Among 12 crystals of space group I4/mmm, one was sought with a heat capacity at 300 K of 19.67 J/(K·mol of atoms), within 0.30 J/(K·mol of atoms). The PET-OMAD-S calculations, run in UPET 0.3.1, took one candidate at a time.

Below are the candidates together with their volume per atom, as found in earlier calculations.

```
candidate,volume per atom (Å³)
Sc2GaN3,10.66
Al4Cu,14.90
InAu2,18.69
LaOs2Si2,17.57
BaCu2Se2,20.67
Sc2InN3,11.64
LaCo2Si2,15.53
LaRu2As2,18.31
Al3Ru2,13.43
Zr2HfN3,11.64
LuRu2Si2,15.85
Sc2AlN3,10.33
```

Among crystals of space group I4/mmm, a larger volume per atom had mostly gone together with a higher heat capacity at 300 K in earlier results. The search made use of this.

The first candidate was LaCo2Si2, with a heat capacity at 300 K of 22.54 J/(K·mol of atoms). The value was too high, pointing to a smaller volume per atom. The next candidate, Sc2InN3 with 11.64 Å³, gave 20.13 J/(K·mol of atoms). According to a linear estimate, the target corresponded to a volume per atom of about 10.90 Å³. The best match left was Sc2GaN3, at 10.66 Å³, giving 19.76 J/(K·mol of atoms). With that result, the search had found its crystal after three runs.